The task is to identify, from 15 crystals that contain boron, a crystal whose elastic constant C33 equals 157 GPa within 10 GPa. I proceed candidate by candidate, calculating the elastic constant C33 with PET-OMat-S in UPET. The following table summarises the volume per atom of each candidate, taken from calculations carried out earlier.

| candidate | structure | volume per atom (Å³) |
|---|---|---|
| Ga5B2N7 | R3m | 10.1 |
| MoB2 | P6/mmm | 8.8 |
| GaIn2B2P5 | R3m | 18.9 |
| LuFe2B2C | I4/mmm | 10.8 |
| LiAgB2C2 | P-3m1 | 8.9 |
| AgPt3B | P6/mmm | 14.9 |
| Ga4B3Sb7 | R3m | 24.7 |
| Ga2BSbAs2 | P3m1 | 22.0 |
| Cd3Ge3B2C2 | P-6m2 | 16.0 |
| VBC | P-6m2 | 7.7 |
| LaMo2B2 | I4/mmm | 16.0 |
| Cr6SiSnB | P-6 | 12.3 |
| Ga2BP3 | I-4m2 | 17.5 |
| Ga5BAs6 | P3m1 | 22.1 |
| Co3B | P-3m1 | 9.6 |

To choose among the candidates, I rely on a trend seen in earlier results for crystals that contain boron: where the volume per atom is larger, the elastic constant C33 is mostly lower.

A first calculation, for Ga4B3Sb7, gives 128 GPa.

Since the value falls short of the target, the next candidate should have a smaller volume per atom. I chose Ga5BAs6 (22.1 Å³) and obtained 145 GPa.

On a linear estimate, the target corresponds to a volume per atom of about 20.3 Å³. Among the candidates not yet tried, GaIn2B2P5 is closest with 18.9 Å³. Its result is 201 GPa.

A linear estimate from the last two results places the target near a volume per atom of 21.4 Å³. The closest remaining candidate is Ga2BSbAs2 (22.0 Å³), which gives 151 GPa.

That matches the target of 157 GPa, and the search among the crystals is complete.